**Finding the biaxial strain in the (0001) plane for a target minimum optical phonon frequency in TiSiC2 (R3m)**

We look for the biaxial strain in the (0001) plane that brings the minimum optical phonon frequency of TiSiC2 (R3m) to 175.76 cm⁻¹ (tolerance 0.80 cm⁻¹), calculating with PBEsol in VASP. Runs are restricted to -1, 0, +1 and +2 %, and no other settings can be requested.

Starting at 0 %, the result is 165.42 cm⁻¹. This falls short of the target. A run at -1 % is needed to see which way to go, and it yields 159.43 cm⁻¹. A straight line through the two latest runs hits the target near +1.7 %, so the next run is at +2 %. It gives 175.88 cm⁻¹. This is within the tolerance, so the search ends.

The runs discussed on this page are summarised in the table below, in the order they were made.

```
strain (%)  min. optical phonon at Γ (cm⁻¹)
0                                    165.42
-1                                   159.43
2                                    175.88
```